**Screening crystals that contain oxygen by effective electron mass**

The aim is to find, among 11 crystals that contain oxygen, one whose effective electron mass is 0.312 mₑ within 0.020 mₑ. Candidates are done one at a time, with PBE in SIESTA.

The band gap of each candidate is known from earlier calculations. The table lists it.

| candidate | structure | band gap (eV) |
|---|---|---|
| TaNbAg2O6 | R3 | 1.92 |
| Zn4CdO5 | Imm2 | 0.49 |
| ZnSi2SnO7 | C2 | 2.75 |
| TiO2 | P4_2/nmc | 2.46 |
| NaLiB2O4 | I-4 | 6.75 |
| SrZrO3 | cubic perovskite | 3.21 |
| NaCa2Ta3O10 | P4/mmm | 2.16 |
| Mg2ScTaO6 | Pmm2 | 2.56 |
| CaZnO2 | P-4m2 | 1.91 |
| Mg2ZnCdO4 | P3m1 | 0.95 |
| SrCaSn2O6 | Pmm2 | 0.82 |

For crystals that contain oxygen, earlier results link band gap and effective electron mass. A larger band gap usually comes with a larger effective electron mass. The next candidate is chosen on this basis.

The search starts with NaCa2Ta3O10, whose effective electron mass is 0.420 mₑ.

That is too high. The next candidate has a smaller band gap. It is Mg2ZnCdO4, at 0.95 eV, and it gives 0.230 mₑ.

A straight line through the last two results reaches the target at a band gap near 1.47 eV. The closest candidate still left is CaZnO2 (1.91 eV), which gives 0.315 mₑ.

This crystal is the one sought. No further candidates need checking.